### Matching a required maximum zone-centre phonon frequency without LO shift within crystals of space group P6_3/mmc that contain silver

To find a maximum zone-centre phonon frequency without LO shift of 175.55 cm⁻¹ within 20.00 cm⁻¹ among 10 crystals of space group P6_3/mmc that contain silver, the candidates are calculated one by one with PET-OMAD-S in UPET.

The mean nearest-neighbour distance of the candidates, as obtained in earlier calculations, is summarised in the following table.

| candidate | mean nearest-neighbour distance (Å) |
|---|---|
| GaAgO2 | 2.018 |
| InAgO2 | 2.093 |
| AgSnB | 2.490 |
| AgGeB | 2.322 |
| CoAgO2 | 1.948 |
| ScAgO2 | 2.067 |
| SrAgP | 2.758 |
| BaAgAs | 2.910 |
| Ag | 2.859 |
| AlAgO2 | 1.963 |

Among crystals of space group P6_3/mmc that contain silver, a larger mean nearest-neighbour distance mostly goes with a smaller value of maximum zone-centre phonon frequency without LO shift, according to earlier results. The search makes use of this. First, AlAgO2 is calculated, giving a maximum zone-centre phonon frequency without LO shift of 760.86 cm⁻¹. This result is too high, so the next candidate has a larger mean nearest-neighbour distance: Ag, with 2.859 Å. It gives 176.05 cm⁻¹. This crystal matches the target 175.55 cm⁻¹, so the search stops here after two runs.